At which strain along [100] under uniaxial stress does the mean nearest-neighbour distance of MgZnO2 (C2/m) reach 2.1046 Å, to within 0.0005 Å? Calculations with PBEsol in Quantum ESPRESSO answer the question. The available runs cover -3.6, -2.4, -1.2 and 0 % and nothing in between.

The first run, at 0 %, gives 2.1058 Å. The value so far is too high. Since stretching a crystal usually moves its atoms apart, the next setting to try is -2.4 %, which gives 2.1001 Å.

The results at -2.4 % and 0 % bracket the target. A run at -1.2 %, between them, yields 2.1045 Å. The value meets the target of 2.1046 Å within the tolerance. The search is complete after three runs.